# Matching a set density within crystals that contain bismuth

Which of these 11 crystals that contain bismuth has a density of 9.396 g/cm³, within 0.200 g/cm³? We find out by calculating one candidate after another with PBE in VASP. The mean atomic mass is known for all candidates. Here it is:

| candidate | structure | mean atomic mass (u) |
|---|---|---|
| LiHf2BiO6 | P4/mmm | 66.9 |
| PbBi | WC type | 208.1 |
| Nb3Bi | Pm-3n | 121.9 |
| RbBiO2 | R-3m | 81.6 |
| AlInBi2 | P3m1 | 139.9 |
| SrCaFe2Bi4 | P4mm | 134.4 |
| K4Bi2O5 | Amm2 | 59.5 |
| InCoAu2Bi | P3m1 | 155.3 |
| MnSnBi | Fmmm | 127.5 |
| Cd2BiCl | R3m | 117.3 |
| Ag4Bi | Ccce | 128.1 |

For crystals that contain bismuth, earlier results point one way: a higher mean atomic mass mostly comes with a higher density. The choice of candidate follows this. Ag4Bi first. Its density is 9.657 g/cm³. Too high, so we go to a lower mean atomic mass: MnSnBi (127.5 u), which gives 9.342 g/cm³. That fits, so the search stops with this crystal after two runs.